Using Tersoff in LAMMPS, we look for the biaxial strain in the (001) plane at which the strain normal to the plane of Si13Ge3 (Cm) equals 0.672 % to within 0.100 %. Keep in mind that calculations are available only at -1.6, -0.8, +0.8 and +1.6 %, so the answer has to be one of these settings.

Starting at +0.8 %, we find −0.634 %. So far the result is too low. Recall that a crystal that is stretched in a plane usually gets thinner across it. Following that, we try −1.6 % next and obtain 1.293 %. Fitting a straight line to the last two results suggests −0.83 %. Rounding to the nearest available setting, we run −0.8 % and get 0.638 %. This meets the target of 0.672 % within the tolerance, so no further runs are needed.

The following table gathers every run from the steps above, in the order they were made.

\begin{tabular}{lr}
\hline
strain (\%) & normal strain (\%) \\
\hline
0.8 & -0.634 \\
-1.6 & 1.293 \\
-0.8 & 0.638 \\
\hline
\end{tabular}